The aim here is to find the biaxial strain in its plane at which AlCuAsI (single layer) has a film height of 3.944 Å, within 0.006 Å. The film height was calculated with PBE in GPAW. The setting can take only the values 0, +1.2, +2.4 and +4.8 %, and no other values were available for the calculations.

The search begins at 0 %, with a result of 4.003 Å. Because the first run was made at an extreme setting and its value came out too high, the search can move in one direction only. With +1.2 %, the result is 3.973 Å. A straight line through the last two runs reaches the target at about +2.4 %. The nearest available setting is +2.4 %, which gives 3.942 Å. This is within the tolerance of the target, and the search ends here.